Out of 9 crystals of space group R-3m that contain oxygen, we wanted the one whose density is 4.9 g/cm³, give or take 0.1 g/cm³. Each candidate was calculated in turn with CHGNet 0.3.0, using the chgnet package.

The mean atomic mass of every candidate was known beforehand. Here it is:

```
candidate  mean atomic mass (u)
Sr2TiSnO6                 43.78
CoPdO2                    49.34
GaAgO2                    52.40
NaCoO2                    28.48
GaCuO2                    41.32
InCuO2                    52.59
TaAlO4                    45.32
AlCuO2                    30.63
AlHgO2                    64.89
```

The choice is guided by earlier results for crystals of space group R-3m that contain oxygen: in those, a higher mean atomic mass mostly came with a higher density. I started with Sr2TiSnO6, which gives 5.6 g/cm³. The result is above the target. I therefore moved to a crystal with a lower mean atomic mass, namely GaCuO2 (41.32 u), which gives 6.0 g/cm³. The rule of thumb did not hold for GaCuO2, whose value moved away from the target. The mean atomic mass is only part of the picture, and the search goes on. Because the last result is too high, AlCuO2 is chosen next for its lower mean atomic mass, 30.63 u. It yields 5.4 g/cm³. Too high, so the next choice is a crystal whose mean atomic mass is lower. That is NaCoO2, at 28.48 u, and it comes out at 4.8 g/cm³. That is close enough to 4.9 g/cm³, so the search stops with this crystal.